Among 12 lead-doped crystals that contain nitrogen, one with a substitution energy of 4.066 eV (tolerance 0.300 eV) is sought. Candidates are calculated one after the other with PBE in the unnamed plane-wave code.

The table below gives the change in volume per atom of the candidates, as obtained in earlier calculations.

| candidate | crystal structure | defect | change in volume (%) |
|---|---|---|---|
| Ti5SnN6 | C2/m | Pb-doped, cell of 24 atoms | 14.22 |
| Sc6In2CN | Fm-3m | Pb-doped, cell of 40 atoms | 0.08 |
| HfTi4N5 | R-3m | Pb-doped, cell of 40 atoms | 2.30 |
| Zr7HfN8 | C2/m | Pb-doped, cell of 32 atoms | 2.73 |
| ZrTiInN | P-6m2 | Pb-doped, cell of 32 atoms | 0.43 |
| TaWMoN3 | R3 | Pb-doped, +0.75% biaxial strain in the (0001) plane, cell of 24 atoms | 3.21 |
| TiNb3N4 | Imm2 | Pb-doped, cell of 32 atoms | 3.39 |
| Y3In2N5 | R-3m | Pb-doped, cell of 30 atoms | 1.88 |
| InAlN2 | I-42d | Pb-doped, cell of 32 atoms | 1.55 |
| Ti6CN5 | Cmmm | Pb-doped, cell of 24 atoms | 6.67 |
| Sc3In2N5 | C2/m | Pb-doped, cell of 30 atoms | 2.02 |
| Al2In3N5 | R3m | Pb-doped, cell of 40 atoms | 1.19 |

The choice of candidates is guided by earlier results for lead-doped crystals that contain nitrogen, in which a larger change in volume per atom mostly came with a higher substitution energy. A first calculation, for Pb-doped HfTi4N5, yields 7.805 eV. That is above the target, so we choose Pb-doped ZrTiInN, whose change in volume per atom of 0.43 % is smaller. It gives 0.567 eV. Following a straight line through the last two results, the target should lie near a change in volume per atom of 1.33 %. The closest remaining candidate, Pb-doped Al2In3N5 at 1.19 %, gives 2.144 eV. The result lies below the target. We therefore move to a larger change in volume per atom and calculate Pb-doped Sc3In2N5 (2.02 %), which yields 2.360 eV. According to the search rule and the results of the four runs made so far, the wanted change in volume per atom lies between 2.02 % and 2.30 %. None of the crystals not yet tried lies in that range. The search therefore ends without a match, the closest result being that of Pb-doped Sc3In2N5 at 2.360 eV.